## Picking a crystal from crystals of space group Imm2 by its band gap

Which of these 11 crystals of space group Imm2 has a band gap of 0.65 eV, within 0.03 eV? I calculated the band gap with LDA in FLEUR, one candidate at a time. The crystal structures were relaxed with PBEsol before these calculations.

For each candidate the mean atomic mass is already known and given here.

\begin{tabular}{lr}
\hline
candidate & mean atomic mass (u) \\
\hline
NiCuRu & 74.44 \\
Cd2PbS3 & 88.03 \\
Cd3Te2Se & 111.90 \\
Ga2BP3 & 40.53 \\
In2BP3 & 55.56 \\
TaNbBi2 & 172.95 \\
B3P2N & 18.06 \\
In3As2N & 84.72 \\
Si5Ge & 35.51 \\
CoNiPt & 104.24 \\
In3Sb2P & 103.16 \\
\hline
\end{tabular}

For crystals of space group Imm2, earlier results point to a pattern: a higher mean atomic mass usually comes with a smaller band gap. That is what I went by here.

I started with CoNiPt, which gives 0.00 eV.

Since the result is below the target, I picked In2BP3, with a lower mean atomic mass of 55.56 u. Its result is 0.16 eV.

To bring the value up I chose B3P2N, with a lower mean atomic mass (18.06 u). It gives 0.63 eV.

This crystal fits the target within the tolerance, and I stopped the search after three runs.